Finding the strain along [001] under uniaxial stress that gives SrTiO3 (I4/mcm) a set volume per atom

Goal: a volume per atom of 11.97 Å³ ± 0.01 Å³ for SrTiO3 (I4/mcm), by varying the strain along [001] under uniaxial stress. Calculations: r2SCAN, the unnamed code. Runs are possible only at -1, 0, +1 and +2 %.

First, at 0 %, the result is 11.92 Å³. Stretching a crystal usually gives it more volume. With the value too low, the search moves to +2 %, which gives 12.02 Å³. A linear estimate puts the target at about +1.0 %, so +1 % is next and gives 11.97 Å³. The target of 11.97 Å³ is met within the tolerance, and the search stops here.